Finding the pressure that gives SiGeSn2O8 (Cmmm) a desired band gap

We next determine the pressure that gives SiGeSn2O8 (Cmmm) a band gap of 2.258 eV, within 0.020 eV, through a series of r2SCAN calculations in VASP 6.6.1. The crystal structures had been relaxed with PBEsol before these calculations. Runs are available at 0, 2, 4 and 8 GPa and at no other settings.

A first run at 8 GPa returns 2.573 eV. Because the first run was already at a limit of the range and came out too high, the remaining choices all fall on one side. 2 GPa was next in line and produced 2.264 eV. This is close enough to 2.258 eV to satisfy the tolerance, and the search stops at this point.